### Biaxial strain in the (010) plane required for a target mean nearest-neighbour distance in WMo3S8 (Pmm2)

To find at which biaxial strain in the (010) plane the mean nearest-neighbour distance of WMo3S8 (Pmm2) comes to 2.416 Å, within 0.002 Å, we ran calculations with MACE-MPA-0+D3(BJ) in MACE. Only the settings -3, -1.5, 0, +1.5 and +3 % can be used for the calculations.

A first run at −3 % gives 2.389 Å. With the result too low, the choice of the next setting follows from the fact that stretching a crystal usually moves its atoms apart. Running 0 % gives 2.407 Å. The straight line through the last two points crosses the target at about +1.5 %. Running at +1.5 %, the closest available setting, gives 2.416 Å. This meets the tolerance, and no further runs are needed.